We determine the biaxial strain in the (001) plane at which the volume per atom of Al4CoCu2Ir (P4mm) reaches 13.080 Å³ to within 0.020 Å³, using PET-OMat-S calculations performed with UPET. Calculations could be carried out only at -2.4, -1.2, 0, +1.2 and +2.4 %.

The search starts at 0 % and returns 12.954 Å³.

The current value is too low. As stretching a crystal usually gives it more volume, the appropriate next setting is +1.2 %, for which the calculation returned 13.089 Å³.

This falls within the tolerance, and the search is accordingly concluded.

From the interpolated results, exactly 13.080 Å³ corresponds to a setting of about +1.12 %.